Among 13 crystals that contain gallium, we look for one whose band gap is 2.776 eV, allowing 0.080 eV. Each candidate's band gap is calculated in turn using LDA in Quantum ESPRESSO 7.5. The geometries were taken from an earlier relaxation with r2SCAN, a method different from the one used here. The mean atomic mass is already known for every candidate and is listed below:

\begin{tabular}{lrr}
\hline
candidate & structure & mean atomic mass (u) \\
\hline
GaInBAs3 & Imm2 & 70 \\
MgAl2Ga2CdO8 & Imm2 & 33 \\
GaInBP3 & Imm2 & 48 \\
Ga6AsP5 & Cm & 54 \\
YScGa2N4 & P4mm & 41 \\
V4GaS8 & F-43m & 41 \\
Ga2Cu3Ag & P3m1 & 73 \\
Al2GaInP4 & R3m & 45 \\
GaInBN3 & Imm2 & 40 \\
MgGaInSe4 & R3m & 75 \\
ScAl2Ga2InN6 & Cm & 36 \\
Ga2In3Sb5 & C2 & 109 \\
Nb3Ga2W3 & R32 & 121 \\
\hline
\end{tabular}

Among crystals that contain gallium, a higher mean atomic mass has mostly gone together with a smaller band gap in earlier results. This trend, which we apply only within crystals that contain gallium, guides our choice.

1. The search starts with Ga6AsP5, for which the result is 1.286 eV.
2. That is too low, so the next candidate should have a lower mean atomic mass: ScAl2Ga2InN6, with 36 u, which gives 2.041 eV.
3. As this falls short, the next choice is MgAl2Ga2CdO8, whose mean atomic mass of 33 u is lower, and its result is 2.818 eV.

The search is thus finished after three runs, since this crystal is the one we set out to find.